### Pressure required for a given Fermi velocity of Fe3Ni (Fm-3m)

For Fe3Ni (Fm-3m), the pressure is adjusted until the calculated Fermi velocity lies within 0.010 ×10⁵ m/s of 2.212 ×10⁵ m/s. All runs use PBEsol in Quantum ESPRESSO 7.5. Runs can be performed at 0, 3, 6, 9 and 12 GPa, and at no other setting.

The search begins at 0 GPa, where the value obtained is 2.262 ×10⁵ m/s.

With 3 GPa, the next run gives 2.218 ×10⁵ m/s. This setting was chosen because the first run, made at the outermost available setting, gave a value above the target, which leaves settings on one side only. The tolerance is met, and no further runs are needed. The search took two runs.